Calculations with PBEsol in VASP 6.6.1 are used to determine the strain along [001] under uniaxial stress at which the transverse strain of NiWPb2O6 (Fm-3m) equals 0.31 %, within 0.07 %. Runs can be performed at -2, -1, +1 and +2 %, and at no other setting.

The first run, at +1 %, gives -0.33 %.

It is known that a crystal that is stretched in one direction usually shrinks across it. As the value was too low, the search moved to -2 %, and the result was 0.72 %.

From a straight line through the two latest runs, the target lies at about -0.8 %. The nearest setting available is -1 %. It gives 0.35 %.

The result agrees with the target of 0.31 % within the tolerance, so no further runs were made.